**Search over biaxial strain in the (0001) plane for a target volume per atom of Zn12WMo (R-3m)**

It is to be determined at which biaxial strain in the (0001) plane the volume per atom of Zn12WMo (R-3m) is 15.3 Å³, with a tolerance of 0.1 Å³. MACE-MPA-0 calculations in MACE are used for this. The runs are limited to -4.5, -3, -1.5 and 0 %, and no other settings can be calculated.

A first run was made at 0 %, giving 16.2 Å³. The value obtained so far is too high. Since stretching a crystal usually gives it more volume, the next run is made with -1.5 %, which gives 15.9 Å³. Drawing a straight line through the last two results gives about -4.5 % for the target. At -4.5 %, the nearest setting available, 15.3 Å³ was found. As the target is reached within the tolerance, the search is stopped. Three runs were made in all.